# Finding the share of Se replaced by S that gives GaSb3Te2Se4 (Cm) the volume per atom we want

Our task is to find the share of Se replaced by S at which GaSb3Te2Se4 (Cm) has a volume per atom of 26.850 Å³, within 0.100 Å³. We shall do this by running vdW-DF-C09 calculations in SIESTA. Each calculation has to use one of the settings listed here: 0, 25, 50, 75 and 100 %.

A first run at 75 % returns 25.714 Å³. Since the result is too low and one point tells us nothing about the direction, we add a run at 50 %. This gives 26.457 Å³. The direction was right and the step too small, so we try 25 % next. It gives 26.823 Å³. This lies within the tolerance, so the search is finished after three runs.